The aim of this search is a linear thermal expansion coefficient at 300 K of 8.2 ×10⁻⁶/K within 0.9 ×10⁻⁶/K among 14 crystals of space group I4/mmm. The linear thermal expansion coefficient at 300 K of each candidate was calculated individually with PBEsol in VASP.

Each candidate's shear modulus was already available from earlier calculations. I list them here.

```
candidate,shear modulus (GPa)
Ti2VCN2,202.6
CaPd2Ge2,29.7
Na2HgO2,22.8
LaNi2P2,85.5
TiW2,65.1
YRu2Ge2,61.9
TlCu2S2,21.4
Al3Cu,36.1
NbAl3,110.8
Ba2SnO4,54.6
TlCu2Se2,19.9
BaZn2P2,34.5
Ca2ZnN2,48.1
NbW2,123.0
```

Earlier results for crystals of space group I4/mmm show that those with a higher shear modulus mostly have a smaller linear thermal expansion coefficient at 300 K. I used this to guide the choice of the next candidate.

The linear thermal expansion coefficient at 300 K of BaZn2P2, the first candidate, is 16.9 ×10⁻⁶/K.

The value is above the target. Moving to a higher shear modulus, I calculated LaNi2P2, whose shear modulus is 85.5 GPa, and found 14.0 ×10⁻⁶/K.

Linearly, the last two results suggest a shear modulus of roughly 187.5 GPa. The nearest remaining candidate, Ti2VCN2 (202.6 GPa), gives 6.9 ×10⁻⁶/K.

Because this is too low, I picked NbW2 next, with a lower shear modulus (123.0 GPa). The calculation yields 4.7 ×10⁻⁶/K.

Against the rule of thumb, NbW2 moved the result away from the target. The shear modulus evidently does not determine the outcome alone, and the search continued. Since the result falls short of the target, the next candidate has a lower shear modulus. I took NbAl3 (110.8 GPa) and obtained 8.7 ×10⁻⁶/K.

The search therefore ends here, with this crystal as the one sought.